Screening crystals of three elements for a target minimum direct gap

Among 14 crystals of three elements, I look for one with a minimum direct gap of 5.663 eV, within 0.200 eV, calculating one candidate at a time with HSE03 in VASP. For the structures, I rely on relaxations done with r2SCAN before the present calculations. I start from the known mean atomic mass of the candidates, listed here.

```
candidate              mean atomic mass (u)
Li2PbO2 (C2/c)                           51
MgCdTe2 (R3m)                            98
Sr2HfO4 (I4/mmm)                         60
BaCd2As2 (P-3m1)                        102
SiGeO4 (P321)                            27
K2TiF6 (P-3m1)                           27
TaRuSb (half-Heusler)                   135
TaRuP (half-Heusler)                    104
LiAgCl2 (R-3m)                           46
LaAlO3 (P3m1)                            43
B5Sb2P3 (R3m)                            39
Ga2TeS2 (I4_1md)                         66
Cd5Te4Se (I-4m2)                        115
TaRuBi (half-Heusler)                   164
```

Among crystals of three elements, a higher mean atomic mass mostly goes with a smaller minimum direct gap, according to earlier results. That guides which candidate I try.

First comes TaRuSb. Its minimum direct gap is 2.432 eV.

Too low, so I move to a lower mean atomic mass. Sr2HfO4 has 60 u and comes out at 5.179 eV.

The linear estimate from the last two results points to a mean atomic mass of about 47 u. LiAgCl2 is nearest among those left, with 46 u, and comes out at 4.250 eV.

The value for LiAgCl2 moves away from the target, which shows that the mean atomic mass is not the whole story. Since the result lies below the target, I pick SiGeO4, whose mean atomic mass is lower at 27 u. It gives 5.636 eV.

That is within the tolerance, so this is the crystal the search was for.